Which of 13 crystals of space group Pm-3m has an effective hole mass of 0.93 mₑ, within 0.04 mₑ? The effective hole mass was calculated with PBEsol in Quantum ESPRESSO, one candidate at a time. Previous calculations already provide the band gap for all candidates. They are collected in the table.

```json
[
  {"candidate": "BaSr3S4", "band gap (eV)": 2.120},
  {"candidate": "ScAl3N4", "band gap (eV)": 1.974},
  {"candidate": "KAg3Cl4", "band gap (eV)": 0.925},
  {"candidate": "BaPb3Te4", "band gap (eV)": 0.863},
  {"candidate": "K3LiBr4", "band gap (eV)": 3.986},
  {"candidate": "RbAg3Cl4", "band gap (eV)": 0.952},
  {"candidate": "Li4ClF3", "band gap (eV)": 7.404},
  {"candidate": "K4HF3", "band gap (eV)": 4.108},
  {"candidate": "BaPb3Se4", "band gap (eV)": 0.454},
  {"candidate": "Na8SeS3", "band gap (eV)": 2.275},
  {"candidate": "Sr3PbS4", "band gap (eV)": 1.338},
  {"candidate": "Ba4Se3O", "band gap (eV)": 1.305},
  {"candidate": "Na3LiBr4", "band gap (eV)": 4.182}
]
```

For crystals of space group Pm-3m, previous calculations suggest a simple rule: where the band gap is larger, the effective hole mass is mostly larger. The next candidate is picked accordingly.

1. A first calculation for BaPb3Te4 yields an effective hole mass of 0.14 mₑ.
2. Below the target, so the search turns to a larger band gap. For Na3LiBr4, with a band gap of 4.182 eV, the result is 0.93 mₑ.

This crystal is the one we were looking for, so the search stops here.